Among 11 crystals that contain tantalum, a formation energy of -0.823 eV/atom, within 0.100 eV/atom, is sought. Each candidate is calculated in turn with r2SCAN in VASP. The mean nearest-neighbour distance of each candidate, known from earlier calculations, is listed below.

| candidate | mean nearest-neighbour distance (Å) |
|---|---|
| LuYTaNbO8 (P2) | 1.97 |
| TaNb4W2Mo3 (Amm2) | 2.74 |
| TaAl2BiO8 (P2) | 1.91 |
| Hf7TaSi8 (Pmmm) | 2.68 |
| TaReW2 (F-43m) | 2.75 |
| Ta2CN (C2/m) | 2.19 |
| HfTaN2 (P3m1) | 2.03 |
| Ta5NbV2C8 (P2/m) | 2.18 |
| LiTa2O5 (Pnma) | 1.91 |
| TaNbSbAs (Cm) | 2.66 |
| Ta2AsP (Cm) | 2.55 |

Within crystals that contain tantalum, earlier results show mean nearest-neighbour distance and formation energy mostly rising together, a larger mean nearest-neighbour distance with a higher formation energy. This guides the search.

1. Starting with LiTa2O5 gives a formation energy of -2.764 eV/atom.
2. The value falls short of the target, so the next candidate has a larger mean nearest-neighbour distance. Ta2AsP, at 2.55 Å, gives -0.817 eV/atom.

This meets the target within the tolerance, so the search ends here with this crystal.